**A survey of crystals that contain aluminium for a chosen Young's modulus**

Calculations with MACE at the MACE-MPA-0 level are applied to 13 crystals that contain aluminium, one at a time, to find a crystal whose Young's modulus is 55.47 GPa within 7.00 GPa.

As a starting point, the mean nearest-neighbour distance of every candidate is available from earlier calculations, and these values are given in the following table.

```
candidate    structure  mean nearest-neighbour distance (Å)
TaAl2Rh         P4/mmm                                 2.75
Al3Ga2Sb4As        R3m                                 2.62
ScVAl2            Pmmm                                 2.72
Zn2AlCuTe4       I-42m                                 2.64
ScTiAl2O6           R3                                 1.91
ScAl3N4          Pm-3m                                 2.11
AlGaCu2O4        P-3m1                                 1.90
ScZn2Al3O8        R-3m                                 1.96
Al2Ga5InAs8         Cm                                 2.49
Al5AsP2N2           Cm                                 2.07
Al6As3P2N         P31m                                 2.22
Al2Ga6As7N        P3m1                                 2.37
Al4Cu             C2/m                                 2.66
```

Earlier results for crystals that contain aluminium show that those with a larger mean nearest-neighbour distance mostly have a lower Young's modulus, and this trend guided the choice of candidates.

1. The first candidate is Al3Ga2Sb4As, whose Young's modulus comes out as 67.11 GPa.
2. The value lies above the target, which points to a candidate whose mean nearest-neighbour distance is larger. For Al4Cu, with 2.66 Å, the result is 53.82 GPa.

The crystal thus satisfies the requirement, and the search concluded after two runs.